Out of 10 crystals that contain chlorine, the goal is one with a density of 4.2 g/cm³, within 0.1 g/cm³. Candidates are calculated one after another with PBEsol in the unnamed code. The table below gives the known mean atomic mass of each candidate.

```
candidate              mean atomic mass (u)
CuH4Cl2O2 (C2/m)                      18.94
In2AuCl3 (P-3m1)                      88.83
Cs2WCl6 (Fm-3m)                       73.60
Cs2InCuCl6 (Fm-3m)                    65.69
Na2LiSc3N3Cl3 (Cm)                    28.01
Cs2YCuCl6 (Fm-3m)                     63.10
Na2Li2AgBr2Cl3 (Imm2)                 43.39
Cs2InAgBr3Cl3 (Fmm2)                  83.46
Rb2WCl6 (Fm-3m)                       63.05
K2WCl6 (Fm-3m)                        52.75
```

Looking at earlier results for crystals that contain chlorine, the ones with a higher mean atomic mass mostly show a higher density, so the mean atomic mass serves as a guide in the choice.

For Rb2WCl6, the first one tried, the density is 3.9 g/cm³. To bring the value up, the next candidate needs a higher mean atomic mass. That is Cs2WCl6, with 73.60 u, which gives 4.2 g/cm³. So this crystal is the one, found after two runs.